Calculations with AM05 in SIESTA 5.4.2 were performed for one candidate at a time, to identify which of 12 crystals that contain zirconium has a formation energy of -3.073 eV/atom within 0.100 eV/atom. Earlier calculations give the following values of the mean nearest-neighbour distance for the candidates.

```
candidate	structure	mean nearest-neighbour distance (Å)
ZrTiO4	P2/c	1.95
MgZr2As3Cl	P4/mmm	2.64
KCaZrNbO6	F-43m	2.16
ZrAlAg	Imma	2.80
ZrTiH2	Pmmm	1.91
ZrAlPd	Imma	2.73
ZrRu2	P6_3/mmc	2.68
BaSrZrTiO6	Pm	2.15
NaZr2BiO6	Fm-3m	2.23
KLaZr2O6	Amm2	2.19
ZrHfTi2Nb2N6	P3m1	2.17
Y2ZrHf2Ti3	Fmm2	2.96
```

The choice of candidates relied on earlier results for crystals that contain zirconium, in which the formation energy is mostly higher where the mean nearest-neighbour distance is larger.

The search starts with NaZr2BiO6, which gives -2.467 eV/atom.

This is above the target, so a crystal with a smaller mean nearest-neighbour distance was chosen next: KCaZrNbO6, whose mean nearest-neighbour distance is 2.16 Å. It gives -3.007 eV/atom.

This crystal is the one sought, and the search ends after two runs.